The target for Ti2W3CN4 (P3m1) is a mean nearest-neighbour distance of 2.1382 Å, within 0.0006 Å. The setting to find is the biaxial strain in the (0001) plane, and PBEsol calculations in VASP 6.6.1 are used for it. Keep in mind that runs are restricted to -1.5, -1, -0.5 and 0 %.

At -1.5 %, the result is 2.1257 Å. The value so far is too low. Since stretching a crystal usually moves its atoms apart, the next setting to try is -0.5 %. It gives 2.1339 Å. The last two runs, joined by a straight line, point to about +0.02 %. So the next run is at 0 %, the nearest setting available, and it gives 2.1382 Å. Close enough to the target of 2.1382 Å. The search ends after three runs.